# Finding the biaxial strain in the (0001) plane that gives InN (wurtzite) a target mean nearest-neighbour distance

For InN (wurtzite), the goal is a mean nearest-neighbour distance of 2.1616 Å within 0.0020 Å, and PBEsol calculations in SIESTA 5.4.2 are used to find the biaxial strain in the (0001) plane that achieves it. Runs were possible at -1.2, 0, +1.2 and +2.4 % and at no other settings, which limits the question to these points.

The first run, at 0 %, gives 2.1732 Å. The value so far was too high. Because stretching a crystal usually moves its atoms apart, the next run used -1.2 %, which gave 2.1614 Å.

This meets the target of 2.1616 Å within the tolerance, and the search stops. Interpolated between the calculated settings, the point giving exactly 2.1616 Å lies at about -1.18 %.